Which of the crystals of space group P2/m meets the band gap requirement

The goal is a band gap of 4.0 eV, within 0.2 eV, and the candidates are 10 crystals of space group P2/m. Calculations with r2SCAN in GPAW are done for one candidate at a time.

Each candidate's mean atomic mass is already available and is shown in the table below.

| candidate | mean atomic mass (u) |
|---|---|
| Y5InN6 | 54 |
| Ca5ZnO6 | 30 |
| AlIn5N6 | 57 |
| Pd5PtSn8 | 120 |
| Ti2NbMoC4 | 42 |
| Mg7ZnO8 | 23 |
| Nb2O5 | 38 |
| TaW3Si8 | 80 |
| W2Si3Ge | 87 |
| Al3InAs4 | 62 |

Earlier results for crystals of space group P2/m show that those with a higher mean atomic mass mostly have a smaller band gap. This guides the choice of candidates.

We start with Al3InAs4, which gives 0.0 eV. This is too low, so the next candidate has a lower mean atomic mass: Mg7ZnO8, whose mean atomic mass is 23 u. It gives 4.7 eV. A linear estimate puts the target at a mean atomic mass of about 29 u. Of the remaining crystals, Ca5ZnO6 comes closest with 30 u, and its calculation gives 4.0 eV. This is the crystal the search was looking for.